11 crystals that contain lead are candidates. Goal: bulk modulus 77.84 GPa within 4.00 GPa. The bulk modulus of each is computed in turn with PET-OMat-S in UPET. Earlier calculations give the following values of volume per atom for the candidates.

| candidate | volume per atom (Å³) |
|---|---|
| La2Sn5Pb (Pmmm) | 28.422 |
| SiGePb2 (C2/m) | 29.538 |
| TiPbN2 (R-3m) | 13.283 |
| ZnPbS2 (R-3m) | 21.423 |
| Ge2SnPb2C (I-4m2) | 27.347 |
| CaSn2Pb (P4/mmm) | 28.278 |
| GeSnPb6C4 (C2) | 24.365 |
| Na2CoPbO4 (C2/m) | 12.522 |
| ZnCo4Pb (P-6m2) | 13.593 |
| ZrTiPb2O6 (P4mm) | 14.256 |
| GePb4Te5 (R-3m) | 33.693 |

Guide for the choice: in earlier results on crystals that contain lead, those with a larger volume per atom mostly had a lower bulk modulus. First candidate: Ge2SnPb2C. Its bulk modulus is 49.43 GPa. Below target. ZnPbS2, whose volume per atom is smaller at 21.423 Å³, gives 63.02 GPa. The last two results, joined by a straight line, place the target near a volume per atom of 14.963 Å³. ZrTiPb2O6, with 14.256 Å³, is closest of those left. Result: 79.93 GPa. ZrTiPb2O6 meets the target of 77.84 GPa with 79.93 GPa, after three runs.